The aim is to find, among 9 crystals of three elements, one with a volume per atom of 31.41 Å³, within 0.70 Å³. Candidates are calculated one after another with r2SCAN in VASP.

The candidates and their known mean atomic masses are as follows.

| candidate | structure | mean atomic mass (u) |
|---|---|---|
| WMoO6 | P2_1 | 46.97 |
| AlWS4 | Cmmm | 56.51 |
| Zn3Hg2Te5 | I-4m2 | 123.53 |
| MgPtSb | half-Heusler | 113.72 |
| Ga7Sb2P5 | R3m | 63.32 |
| Co2GeO4 | spinel | 36.36 |
| AlInAs2 | P3m1 | 72.91 |
| Al2TeSe4 | I4/m | 71.06 |
| Si5Sn3Pb6 | R3m | 124.27 |

For crystals of three elements, earlier results show that the volume per atom is mostly larger where the mean atomic mass is higher. This helps in choosing which candidate to try. AlWS4 is calculated first. The result is 19.01 Å³. Since the value is too low, MgPtSb is chosen next for its higher mean atomic mass, 113.72 u. It gives 20.71 Å³. The value lies below the target, so the next candidate needs a higher mean atomic mass. Si5Sn3Pb6, with 124.27 u, gives 31.79 Å³. The result meets the target value 31.41 Å³. This crystal is the one sought, found after three runs.